At which biaxial strain in the plane normal to [001] does the volume per atom of Cu2ZnSnS4 (I-4) come to 20.68 Å³, give or take 0.02 Å³? We answer this with PBE runs in the unnamed plane-wave code. The available settings are limited to 0, +0.75, +1.5 and +2.25 %, and the answer must be sought among these.

At +0.75 % the first run comes out at 20.56 Å³. The value so far is too low. Since stretching a crystal usually gives it more volume, the next run uses +2.25 %, which gives 20.78 Å³. From a straight line through the two latest results, the target should be near +1.57 %. At +1.5 %, the closest option, the result is 20.67 Å³. That matches 20.68 Å³ within the tolerance. Search finished.